At what biaxial strain in the (001) plane does Sr3Ti2O7 (I4/mmm) reach a mean nearest-neighbour distance of 2.1182 Å, within 0.0008 Å? To find out, I run calculations with PBE in Quantum ESPRESSO 7.5. The calculations can be set up at -2, -1, 0, +1 and +2 %, and at no other settings.

Starting at -2 %, the calculation gives 2.1116 Å. The value so far is too low. Since stretching a crystal usually moves its atoms apart, the next run moves to 0 %, which gives 2.1256 Å. The straight line through the two latest points crosses the target at roughly -1.1 %. At -1 %, the nearest setting, the value is 2.1187 Å. This lies within the tolerance of the target, so the search ends here.